You wanted to know what strain along [1-100] under uniaxial stress brings the lattice thermal conductivity at 300 K of Al2InAs2P (P3m1) to 16.7 W/(m K), give or take 0.1 W/(m K). I ran PBEsol calculations in VASP 6.6.1 to find out. I should mention that I'm limited to -2.25, -1.5, -0.75 and 0 %, and runs at any other setting aren't possible.

A first calculation at 0 % came out at 17.4 W/(m K). The first run used a setting at one end of the range, and its result was too high. That leaves only the settings on one side, so I tried −1.5 % next, which gave 16.7 W/(m K). That falls within the tolerance, so no further runs were needed.